The goal here is to find the biaxial strain in the (001) plane at which Zn3Hg2Te4Se (Imm2) has a volume per atom of 28.12 Å³, within 0.06 Å³. We answer this with LDA, using Quantum ESPRESSO 7.5. The set of allowed settings is limited to -3, -1.5, 0, +1.5 and +3 %.

The search begins with a run at -3 %, which gives 27.75 Å³. We know that stretching a crystal usually gives it more volume. With the current value too low, this points to 0 % as the next setting, which gives 28.39 Å³. The last two runs define a straight line, which crosses the target at about -1.3 %. At -1.5 %, the nearest available setting, the result is 28.08 Å³. This is within the tolerance, so the search ends after three runs.